Which of these 10 lutetium-doped crystals that contain oxygen has a change in volume per atom of -1.8 %, within 0.2 %? We calculate the change in volume per atom one candidate at a time with r2SCAN in VASP 6.6.1. Earlier calculations already give the distance to the site's neighbours of each candidate, listed below.

| candidate | crystal structure | defect | mean distance to neighbours (Å) |
|---|---|---|---|
| SrSiO3 | cubic perovskite | Lu-doped, cell of 40 atoms | 2.53 |
| BaO2 | I4/mmm | Lu-doped, cell of 24 atoms | 2.55 |
| SrO | rock salt | Lu-doped, cell of 32 atoms | 2.34 |
| LaCeO2 | R-3m | Lu-doped, cell of 28 atoms | 2.31 |
| ZrSiO4 | I4_1/amd | Lu-doped, cell of 48 atoms | 2.29 |
| NaScO2 | I4_1/amd | Lu-doped, cell of 32 atoms | 2.24 |
| Sc2Si2O7 | C2/m | Lu-doped, cell of 33 atoms | 2.24 |
| La2YAlO6 | R-3 | Lu-doped, cell of 40 atoms | 2.19 |
| WO3 | P4/ncc | Lu-doped, cell of 32 atoms | 2.11 |
| La2TaNbO8 | P2 | Lu-doped, cell of 24 atoms | 2.40 |

In earlier results for lutetium-doped crystals that contain oxygen, those with a larger distance to the site's neighbours have tended to show a smaller change in volume per atom, and we use that to choose the next candidate.

Starting with Lu-doped SrSiO3, we get a change in volume per atom of 1.4 %. The value is too high, so we went for Lu-doped BaO2, which has a larger distance to the site's neighbours of 2.55 Å. It gives -1.7 %. That does it. Lu-doped BaO2 gives -1.7 %, which meets the target of -1.8 %, after two runs in total.